Finding the biaxial strain in the (001) plane that gives WMo (CsCl type) a chosen mean nearest-neighbour distance

The mean nearest-neighbour distance of WMo (CsCl type) is to be brought to 2.7534 Å, within 0.0020 Å, by a suitable choice of biaxial strain in the (001) plane. The calculations use EAM in LAMMPS 22 Jul 2025. Runs are possible at -1, 0, +1 and +2 %, and not at any setting in between.

Starting at +2 %, the calculation gives 2.7662 Å. Here the value is too high, and stretching a crystal usually moves its atoms apart. This points to 0 % as the next setting, which yields 2.7437 Å. The last two results, joined by a straight line, reach the target at about +0.9 %. A run at +1 %, the nearest setting, gives 2.7548 Å. This is within the tolerance of the target, so the search ends after three runs.